**The biaxial strain in the (010) plane required for a prescribed minimum direct gap in TiO2 (Pnma)**

For TiO2 (Pnma), I determine with PBEsol calculations in VASP 6.6.1 the biaxial strain in the (010) plane at which the minimum direct gap comes to 3.177 eV within 0.008 eV. I could only run calculations at 0, +1.5, +3 and +4.5 %, so the answer is restricted to these settings.

I start at 0 % and obtain 3.282 eV. I began at an extreme of the setting range and obtained a value above the target. That left settings on one side only, and I continued with +3 %, which yielded 3.176 eV.

This matches the target of 3.177 eV within the tolerance, so I stopped the search after two runs. Interpolated between the runs, the exact value of 3.177 eV lies at about +2.97 %.